Selection of a crystal with a target Fermi velocity from crystals that contain ruthenium

This section describes a search among 10 crystals that contain ruthenium for a Fermi velocity of 2.0 ×10⁵ m/s, with a tolerance of 0.2 ×10⁵ m/s. Calculations are performed with SCAN in VASP 6.6.1, one candidate at a time. Prior to these calculations, all structures were relaxed with PBEsol. Before the search, the mean atomic mass of each candidate is already available, as shown in the following table.

```json
[
  {"candidate": "CoRhRu", "structure": "P3m1", "mean atomic mass (u)": 87.64},
  {"candidate": "IrRu", "structure": "C2/m", "mean atomic mass (u)": 146.64},
  {"candidate": "NiCuRu2", "structure": "R3m", "mean atomic mass (u)": 81.09},
  {"candidate": "CoRu3", "structure": "P-6m2", "mean atomic mass (u)": 90.54},
  {"candidate": "Fe2NiRu", "structure": "P4/mmm", "mean atomic mass (u)": 67.86},
  {"candidate": "IrRu", "structure": "R-3m", "mean atomic mass (u)": 146.64},
  {"candidate": "RhRu", "structure": "C2/m", "mean atomic mass (u)": 101.99},
  {"candidate": "CoCuRu", "structure": "P3m1", "mean atomic mass (u)": 74.52},
  {"candidate": "Fe2NiRu", "structure": "P2/m", "mean atomic mass (u)": 67.86},
  {"candidate": "CrAlRu2", "structure": "Heusler", "mean atomic mass (u)": 70.28}
]
```

In earlier results for crystals that contain ruthenium, the Fermi velocity is mostly higher when the mean atomic mass is higher. The selection of candidates is based on this.

A first calculation is made for IrRu (C2/m), yielding 6.8 ×10⁵ m/s.

The last result exceeds the target. A candidate with a lower mean atomic mass is therefore calculated: Fe2NiRu (P4/mmm) (67.86 u), which yields 2.1 ×10⁵ m/s.

This crystal is therefore accepted as the one looked for, and the search is concluded.